For Sc4AlN5 (I4/m), the minimum direct gap depends on the strain along [001] under uniaxial stress. Runs with PBEsol in FLEUR are used to find where it equals 1.12 eV, within 0.01 eV. Runs are possible at -0.75, 0, +0.75 and +1.5 % and at no other setting.

The search starts at 0 %, where the value is 1.07 eV. The value falls short of the target. To learn the direction, we try +1.5 %, which gives 1.12 eV. This lies within the tolerance. The search ends here.